**Setting the mean nearest-neighbour distance of TaCoW2 (F-43m) by biaxial strain in the (001) plane**

The task is to determine the biaxial strain in the (001) plane that brings the mean nearest-neighbour distance of TaCoW2 (F-43m) to 2.727 Å within 0.002 Å. All runs use EAM in LAMMPS 22 Jul 2025. The accessible settings are limited to 0, +1, +2 and +3 %.

Starting at 0 %, the calculation gives 2.722 Å.

Status: too low. Because stretching a crystal usually moves its atoms apart, the search moves to +1 %, which yields 2.730 Å.

The results for the adjacent settings 0 % and +1 % enclose 2.727 Å, yet each lies outside the tolerance. The closest result belongs to +1 % and amounts to 2.730 Å. Joining the two results by a straight line gives an estimate of about +0.6 % for the target.